### Which of the crystals of space group Pm has the wanted band gap

The aim is to find, among 10 crystals of space group Pm, one whose band gap comes to 5.062 eV, within 0.200 eV. I ran G0W0@PBE in VASP 6.6.1 for one candidate at a time. I took the crystal structures as relaxed with PBEsol and did not relax them again.

The table below gives the known mean atomic mass of every candidate.

```
candidate  mean atomic mass (u)
GaAl3N4                   25.84
Al2GaInS6                 43.09
RbNaH2O2                  23.75
ZrHf2TiO8                 52.01
CuSbS2O8                  31.45
Al3InO6                   29.18
ZrMoO5                    38.17
MgBe3O4                   14.42
Si3Ge                     39.22
CdGeH2O4                  31.38
```

In my earlier results for crystals of space group Pm, those with a higher mean atomic mass mostly have a smaller band gap. I used this to guide the choice, but only within crystals of space group Pm.

The first candidate was RbNaH2O2. Its band gap came out as 5.267 eV.

To bring the value down, I turned to a crystal with a higher mean atomic mass. That was GaAl3N4, at 25.84 u, which gave 5.031 eV.

That matches the target of 5.062 eV within the tolerance, which makes this crystal the one sought. The search took two runs.